At which biaxial strain in its plane does the electron affinity of NbReWS6 (single layer) equal 5.07 eV, within 0.02 eV? Calculations with r2SCAN in GPAW 26.7.0 settle it. Only 0, +1.2, +2.4 and +3.6 % can be used. Other settings are not available for runs.

The first run is at +1.2 %. It gives 4.74 eV. The value is too low. With only one run, the right direction is unclear. The second run, at +3.6 %, gives 5.06 eV. The result meets the target of 5.07 eV within the tolerance. The search stops after two runs.